I searched 10 crystals of space group P4_2/mnm for a mean nearest-neighbour distance of 1.9046 Å, allowing 0.0080 Å. The calculations were made with r2SCAN+D3(BJ) in the unnamed plane-wave code, one candidate after another. Below is the mean atomic mass of every candidate, which did not need to be calculated:

| candidate | mean atomic mass (u) |
|---|---|
| SnO2 | 50.24 |
| MgSb2O6 | 40.42 |
| TiO2 | 26.62 |
| ZnO | 40.69 |
| BeO | 12.51 |
| S | 32.06 |
| VO2 | 27.65 |
| ZrO2 | 41.07 |
| IrO2 | 74.74 |
| MgBi2O6 | 59.81 |

Among crystals of space group P4_2/mnm, a higher mean atomic mass has mostly gone together with a larger mean nearest-neighbour distance in earlier results, and this guided the search. Starting with MgSb2O6, I obtained a mean nearest-neighbour distance of 1.9868 Å. That is too high, so I took a crystal with a lower mean atomic mass next: VO2, with a mean atomic mass of 27.65 u. It gave 1.9067 Å. This crystal is therefore the one sought, found after two runs.